## Share of Sn replaced by Ge that gives ZnCdSn2O6 (R3) the wanted density

At which share of Sn replaced by Ge does the density of ZnCdSn2O6 (R3) come to 6.477 g/cm³? The answer is found by calculations with PBE in CP2K 2026.2. A deviation of up to 0.020 g/cm³ is accepted. Calculations are restricted to the settings 0, 25, 50 and 100 %.

The search starts at 100 %. The result is 6.146 g/cm³. The first run used the setting at one end of the range, and its value is too low. Only settings on one side of it remain. The next run uses 25 %. It gives 6.476 g/cm³. The result is close enough to the target. The search finishes after two runs.